# Adjustment of biaxial strain in the (001) plane to meet a density specification for ZrTi3O8 (P-4m2)

Question: at which biaxial strain in the (001) plane does the density of ZrTi3O8 (P-4m2) reach 4.183 g/cm³, within 0.009 g/cm³? Calculations with rigid-ion Morse in LAMMPS 22 Jul 2025 are used to answer it. Only the following settings can be checked: -2.4, -1.2, 0, +1.2 and +2.4 %.

Starting at 0 % yields 4.110 g/cm³. The value so far is too low. Since stretching a crystal usually lowers its density, the next run moves to -1.2 %, which gives 4.153 g/cm³. The next setting comes from a straight line through the last two runs, which hits the target at roughly -2.0 %. Nearest available is -2.4 %, with 4.189 g/cm³. With 4.189 g/cm³ at -2.4 %, the target is reached in three runs.